For NiPtSiGe (Pmn2_1), the biaxial strain in the (100) plane is varied until the volume per atom is 14.31 Å³ within 0.01 Å³. Each run is a PBEsol calculation in SIESTA. We can run at 0, +0.75, +1.5 and +2.25 %, nothing in between.

Starting at +1.5 %: 14.38 Å³.
Next run: 0 %, chosen because the value is too high and stretching a crystal usually gives it more volume. It gives 14.23 Å³.
Drawing a straight line through the last two results puts the target near +0.80 %. Next run at +0.75 %, the nearest available, gives 14.31 Å³.
The search ends with this run, as the result lies within the tolerance.